The aim was a density of 11.49 g/cm³ for PdPt2IrSi4 (Pm), with a tolerance of 0.01 g/cm³, reached by varying the biaxial strain in the (010) plane. All runs were done in VASP at the PBEsol level. Runs were available for -1, 0, +1 and +2 %, and only for these.

The run at +2 % came first and yielded 11.26 g/cm³. +1 % was run next and gave 11.32 g/cm³. It lay on the side indicated by physics, since stretching a crystal usually lowers its density and the value so far had been too low. From the last two runs, a linear estimate placed the target near −1.8 %. Since −1 % was the closest available setting, it was used, giving 11.49 g/cm³. The target was reached at −1 %, with 11.49 g/cm³. The search took three runs.